### The Debye temperature of crystals of space group R-3m that contain nitrogen and a search for a chosen value

The question here was which of the 11 crystals of space group R-3m that contain nitrogen reaches a Debye temperature of 905 K to within 20 K. I used MACE-MPA-0+D3(BJ) in MACE 0.3.16 and calculated the candidates one after the other. Earlier calculations give the volume per atom for every candidate. I list them below.

```json
[
  {"candidate": "Y3Sc4N7", "volume per atom (Å³)": 12.6},
  {"candidate": "LuAl2CNO", "volume per atom (Å³)": 11.6},
  {"candidate": "Y2Sc2AlN5", "volume per atom (Å³)": 11.9},
  {"candidate": "NaN3", "volume per atom (Å³)": 15.4},
  {"candidate": "TaAgN2", "volume per atom (Å³)": 13.5},
  {"candidate": "Y2AlIn2N5", "volume per atom (Å³)": 12.5},
  {"candidate": "Sc3In2N5", "volume per atom (Å³)": 11.7},
  {"candidate": "HfSi5N8", "volume per atom (Å³)": 9.1},
  {"candidate": "YAl2CNO", "volume per atom (Å³)": 12.1},
  {"candidate": "Sc4AlN5", "volume per atom (Å³)": 10.6},
  {"candidate": "Al2AsCNO", "volume per atom (Å³)": 11.4}
]
```

Earlier results for crystals of space group R-3m that contain nitrogen show that those with a larger volume per atom mostly have a lower Debye temperature. I used this to guide my choice.

I began the search with Y3Sc4N7 and obtained 765 K.

To bring the result up, I went to Al2AsCNO, which has a smaller volume per atom (11.4 Å³). Its result was 605 K.

The result of Al2AsCNO went against the trend I had assumed, which means the volume per atom does not explain everything. I continued with the remaining candidates. Because the result was too low, I looked for a smaller volume per atom and chose HfSi5N8 at 9.1 Å³. I got 977 K.

Since the result was above the target, I moved to a larger volume per atom and tried Sc4AlN5 (10.6 Å³), which gave 918 K.

I took this crystal as the answer, having made four runs.